**SiGe (zinc blende): the thickness of a hydrogen-capped film with (110) faces that gives a wanted band gap**

We searched for the thickness of a hydrogen-capped film with (110) faces that brings the band gap of SiGe (zinc blende) to 1.282 eV within 0.030 eV, using SCAN in VASP 6.6.1. The geometries come from an earlier PBE relaxation. We can run at 6, 7.9, 9.9 and 11.9 Å and at no other setting.

The run at 6 Å comes first and gives 1.822 eV. Since the first run was already at an end of the range and came out too high, all remaining settings lie on one side. 7.9 Å is next and gives 1.535 eV.

The step helped but fell short. A run further on, at 11.9 Å, gives 1.280 eV. That matches 1.282 eV within tolerance, so the search stops here, after three runs.

The table lists every run above in order.

```
thickness (Å)	band gap (eV)
6	1.822
7.9	1.535
11.9	1.280
```